For K2PtCl6 (Fm-3m) I wanted the biaxial strain in the (001) plane at which the minimum direct gap reaches 2.008 eV, within 0.007 eV. I searched for it with MS2 calculations in VASP. I took the crystal structures as relaxed with r2SCAN and did not relax them again. Runs can be done at -2.25, -1.5, -0.75 and 0 % and at no other setting.

I began with a run at 0 % and got 2.158 eV.

The first run, made at the limit of the available settings, produced a value that was too high. All remaining candidates therefore lay on one side of it, and of these I took −0.75 %, which gave 2.111 eV.

The last two runs put the target at about −2.39 % on a straight line. At −2.25 %, the nearest available setting, I got 2.009 eV.

Since this lies within the tolerance, no further runs were needed. The search took three runs in total.